**Which biaxial strain in the (0001) plane gives MoS2 (P6_3/mmc) the wanted density**

The question is at which biaxial strain in the (0001) plane the density of MoS2 (P6_3/mmc) reaches 4.907 g/cm³, within 0.010 g/cm³. I answered it with r2SCAN+rVV10 calculations in VASP 6.6.1. Settings other than -3, -2, -1 and 0 % cannot be run.

Run one, at -3 %: 5.149 g/cm³. The value so far is too high. Since stretching a crystal usually lowers its density, the next run was -1 %, which gave 4.987 g/cm³. A straight line through the last two runs reaches the target at about 0.0 %. The nearest available setting is 0 %, which gives 4.910 g/cm³. That is within the tolerance of the target, so the search ends here.